The density of CdTe (zinc blende) is to be brought to 6.460 g/cm³, within 0.100 g/cm³, by adjusting the share of Cd replaced by Hg. Each setting is calculated with Stillinger-Weber using LAMMPS. Calculations are available only at the following settings: 0, 25, 50, 75 and 100 %.

Starting at 100 %, the result is 8.086 g/cm³. The first run was made at a setting at one end of the range, and its value was too high, so only settings on one side remain. The next run therefore uses 50 %, which gives 6.971 g/cm³. On a straight line through the two latest runs, the target falls at about 27 %. At 25 %, the nearest setting, the value is 6.416 g/cm³. This is within the tolerance, and the search ends after three runs.